## Finding the biaxial strain in the (001) plane that brings Ti2ZnPd (P4/mmm) to a chosen volume per atom

This search asks which biaxial strain in the (001) plane gives Ti2ZnPd (P4/mmm) a volume per atom of 15.825 Å³, to within 0.010 Å³. Each step is a PBE calculation in GPAW. Each candidate setting must come from this list: -1, 0, +1 and +2 %.

The first run, at 0 %, gives 15.754 Å³. The value so far is too low. Since stretching a crystal usually gives it more volume, the next run moves to +2 %, which gives 15.883 Å³. A linear estimate from the last two results points to about +1.1 %. We run the closest setting, +1 %, and get 15.821 Å³. The value falls inside the tolerance around the target, which ends the search after three runs.